Candidates come from a set of 14 crystals of space group P3m1, and PBEsol calculations in the unnamed code give the elastic constant C13 of each in turn until one reaches 159.58 GPa, within 5.00 GPa. The following table lists the mean nearest-neighbour distance for each candidate, taken from earlier calculations.

| candidate | mean nearest-neighbour distance (Å) |
|---|---|
| Ga3SbAsP | 2.4341 |
| VMoSi2C4 | 1.9002 |
| Ga3As2N | 2.2010 |
| Cd2TeSe | 2.6795 |
| TaNbMoP3 | 2.4821 |
| Cd4TeSe3 | 2.6542 |
| AlGa5SbP5 | 2.3810 |
| YGaN2 | 2.0198 |
| YScInN3 | 2.3047 |
| Ta3VN2 | 2.1053 |
| HfWC | 2.1714 |
| Ta2NbSiC4 | 1.9988 |
| NiCuRu | 2.5020 |
| CaZnO2 | 2.0356 |

The choice follows a trend in earlier results for crystals of space group P3m1: where the mean nearest-neighbour distance is larger, the elastic constant C13 is mostly lower.

We start with AlGa5SbP5, which gives 41.77 GPa.

To bring the result up toward the target, we choose a smaller mean nearest-neighbour distance: VMoSi2C4 with 1.9002 Å, giving 157.10 GPa.

This crystal is the one the search looks for, so the search ends here.